Let's find, for ZrSiC2 (P6_3mc), the biaxial strain in the (0001) plane at which the band gap is 0.844 eV, allowing 0.010 eV either way. The calculations are done with revPBE in SIESTA. For the structures, we used ones already relaxed with PBEsol, a separate method from the one used here. Here the choice is fixed in advance: a run is possible at -3, -2, -1 and 0 % and at no other setting.

Our first run is at 0 %, and it returns 0.865 eV. Look at where we started: an end of the range, and the value was already too high. Only one direction is left, so we go to -1 %, which gives 0.817 eV. Here the target, 0.844 eV, is bracketed by -1 % and 0 %, and there is nothing available in between. Neither result is close enough. 0 % comes nearest, at 0.865 eV. Interpolating linearly, the target would sit at roughly -0.4 %.